The goal is a density of 3.017 g/cm³, within 0.300 g/cm³, and the candidates are 12 crystals of two elements. Calculations with optB86b-vdW in VASP 6.6.1 are done for one candidate at a time.

Each candidate's mean atomic mass is already available and is shown in the table below.

| candidate | mean atomic mass (u) |
|---|---|
| Ag3Sn (P-3m1) | 110.58 |
| SnSe (Pnma) | 98.84 |
| ZrTe (NiAs type) | 109.41 |
| PbO2 (rutile) | 79.73 |
| Ge2Sn (P-3m1) | 87.99 |
| AgAu3 (I4/mmm) | 174.69 |
| RhRu (P4/mmm) | 101.99 |
| PdSi (NiAs type) | 67.25 |
| InN (rock salt) | 64.41 |
| MnFe (CsCl type) | 55.39 |
| SnO2 (P4_2/nmc) | 50.24 |
| SiC (wurtzite) | 20.05 |

In earlier results for crystals of two elements, the mean atomic mass and the density mostly rise together, so that a higher mean atomic mass tends to mean a higher density. The candidates are picked with this in mind.

1. The search begins with RhRu. Its density is 12.403 g/cm³.
2. This is too high, so the next candidate has a lower mean atomic mass: SiC, whose mean atomic mass is 20.05 u. It gives 3.183 g/cm³.

With this result, the search for a crystal near 3.017 g/cm³ is complete.